**Finding the pressure that gives NbW2MoSe8 (Imm2) a chosen density**

We look for the pressure at which the density of NbW2MoSe8 (Imm2) reaches 8.613 g/cm³ within 0.030 g/cm³, and answer this with PBE+D3(BJ) calculations in VASP 6.6.1. The available settings are 0, 1.5, 3 and 4.5 GPa, and no others.

We start at 0 GPa and obtain 8.203 g/cm³. The value so far is too low. Since pressure raises the density, the next run moves to 1.5 GPa, which gives 8.423 g/cm³. A straight line through the two latest results crosses the target near 2.8 GPa. We therefore calculate at 3 GPa, the nearest setting, and get 8.613 g/cm³. This is close enough to the target of 8.613 g/cm³, which ends the search after three runs.